Calculations with PBE in GPAW are used to find the share of P replaced by As that brings the band gap of SiP2O7 (P2_1/c) to 3.19 eV within 0.10 eV. Prior to these calculations, all structures were relaxed with PBEsol. Only the following settings can be evaluated: 0, 25, 50, 75 and 100 %.

A first calculation at 0 % yields 5.33 eV.

With the first run at the limit of the range giving too high a value, the remaining settings all lie on one side of it. Of these, 50 % is taken next. The result is 3.24 eV.

The target of 3.19 eV is met at 50 %, with 3.24 eV, after two runs.